For MgSnO2 (P4mm), which pressure gives a band gap of 1.0 eV, to within 0.1 eV? Calculations with PBE+D3, run in SIESTA 5.4.2, will tell us. Calculations can only be run at the following settings: 0, 2, 4 and 6 GPa.

The first calculation is made at 0 GPa and gives 1.4 eV.

At the extreme setting the value is too high. With no setting further out to try, the search has to continue on the opposite side, and 2 GPa is the next candidate. Its result is 1.2 eV.

A linear estimate from the last two runs puts the target at about 4.0 GPa. The nearest setting we can use is 4 GPa, giving 0.9 eV.

The target of 1.0 eV is met within the tolerance, and the search ends here.